The task is to determine the strain along [0001] under uniaxial stress that brings the volume per atom of Au3Pt4 (R3m) to 15.62 Å³, allowing a deviation of 0.01 Å³. Each run is an LDA calculation in VASP. Consider only 0, +1, +2 and +3 %, since runs at any other setting are not possible here.

The first run, at 0 %, gives 15.58 Å³. The current result is too low. It is known that stretching a crystal usually gives it more volume. The search therefore moves to +2 %, which gives 15.68 Å³. The line through the two most recent results meets the target at roughly +0.8 %. Rounded to an available setting, this is +1 %, giving 15.62 Å³. The result is within the tolerance of the target value, so no further run is needed. The search took three runs.